Using PBEsol in VASP, candidates among 11 crystals that contain gallium are calculated one by one until one has a bulk modulus within 5.00 GPa of 74.76 GPa. The formation energy of each candidate is known from earlier calculations:

```
candidate    structure  formation energy (eV/atom)
Sc2GaCu3O6        C2/m                      -2.066
Al2GaInS6           R3                      -0.820
ScGa2InO6         P3m1                      -2.192
Ga3In2SbAs4      I-4m2                      -0.192
GaHgSbS            R3m                      -0.210
Ga2CuSbS2        I-4m2                      -0.333
Ga3AsN2           Imm2                      -0.302
ScGa2In3N6        C2/m                      -0.286
Y3GaO6              R3                      -3.174
Al3Ga2As4P       I-4m2                      -0.405
Ga2In3P5          Imm2                      -0.267
```

Guide for the choice: in earlier results for crystals that contain gallium, the bulk modulus is mostly lower where the formation energy is higher.

The first candidate is ScGa2In3N6, with a bulk modulus of 195.71 GPa.

That is too high, so a crystal with a higher formation energy comes next: GaHgSbS, with a formation energy of -0.210 eV/atom. It gives 52.81 GPa.

Too low. Next is Ga2In3P5, chosen for its lower formation energy of -0.267 eV/atom, and it gives 72.81 GPa.

That matches the target of 74.76 GPa, and the search stops after three runs.